# Determination of the biaxial strain in the (001) plane at which Al4SbAs2P (Pm) attains a target band gap

We searched for the biaxial strain in the (001) plane that brought the band gap of Al4SbAs2P (Pm) to 0.19 eV, within 0.02 eV, using PBEsol calculations performed with GPAW. The grid of settings comprised -3, -2, -1 and 0 % only.

The search began at 0 %, where the value was 0.57 eV. The starting run was made at the end of the available range, and its value was too high. Only settings on one side were left, and -2 % was tried next. It gave 0.34 eV. According to a linear estimate based on the last two runs, the target lay at about -3.3 %. The next run was therefore made at -3 %, giving 0.19 eV. This lay close enough to the target of 0.19 eV, and the search stopped after three runs.

The following table summarizes every run carried out for this section, in chronological order.

| strain (%) | band gap (eV) |
|---|---|
| 0 | 0.57 |
| -2 | 0.34 |
| -3 | 0.19 |